The aim is to find, among 12 crystals of space group P-3m1, one whose density comes to 4.7 g/cm³, within 0.2 g/cm³. I ran PBEsol in the unnamed code for one candidate at a time. For all candidates the mean atomic mass was known beforehand, as listed here.

| candidate | mean atomic mass (u) |
|---|---|
| Nb4Al2CN | 56 |
| AlCo2 | 48 |
| Ti3Al2Mo3C4 | 44 |
| In3Ag2 | 112 |
| Mn5Pd | 64 |
| Y2S3 | 55 |
| TiMoC2 | 42 |
| AlCu2Pt | 87 |
| BaSr2Fe3O9 | 42 |
| YScAl2O6 | 28 |
| Ti4V2CN | 40 |
| Y3Mg2Sn | 72 |

In my earlier results for crystals of space group P-3m1, those with a higher mean atomic mass mostly also have a higher density. I used this to guide the choice, but only within crystals of space group P-3m1.

1. The first candidate was In3Ag2. Its density came out as 8.4 g/cm³.
2. To bring the value down, I turned to a crystal with a lower mean atomic mass. That was Y3Mg2Sn, at 72 u, which gave 4.7 g/cm³.

That is the crystal I was looking for: Y3Mg2Sn, with 4.7 g/cm³, found in two runs.